# A survey of crystals of space group R3 in search of a wanted density

We want to find, among 11 crystals of space group R3, one whose density is 12.73 g/cm³ to within 0.08 g/cm³. Each candidate is calculated in turn with PET-MAD-S 1.6 in UPET. Below we list the mean atomic mass of all candidates, which is already known.

| candidate | mean atomic mass (u) |
|---|---|
| ScAl2GaO6 | 26 |
| Pt4Pb7Sb | 196 |
| AlGa3O6 | 33 |
| TiZn2SnO6 | 39 |
| Zn2GeSnO6 | 42 |
| Sc3GaO6 | 30 |
| Li2TaVO6 | 34 |
| Sc2AlBiO6 | 42 |
| Al3GaO6 | 25 |
| SiGe | 50 |
| MgCdSn2O6 | 47 |

For crystals of space group R3, a higher mean atomic mass mostly goes with a higher density, as earlier results show. We use this to choose among the candidates. A first calculation for ScAl2GaO6 yields a density of 4.64 g/cm³. Since the result is too low, we move to Pt4Pb7Sb, whose mean atomic mass of 196 u is higher. Its result is 12.75 g/cm³. This is the crystal we wanted, and the search ended after two runs.